For Zn3CdTe2Se2 (Pm), we look for the pressure at which the minimum direct gap comes to 1.177 eV, allowing 0.004 eV either way. We use r2SCAN in VASP for each calculation. One practical point before we go on: calculations can be done only at 0, 0.5, 1 and 1.5 GPa.

For a start, we try 0 GPa, which gives 1.121 eV. Here is what we know so far: the first run used the end of the range, and its value is too low. The remaining settings all lie on one side of it. Trying 0.5 GPa next, we get 1.151 eV.

The linear estimate from the last two runs is about 0.93 GPa. The closest setting we can use is 1 GPa, which gives 1.179 eV. Good, that lies within the tolerance of the target value. The search ends here.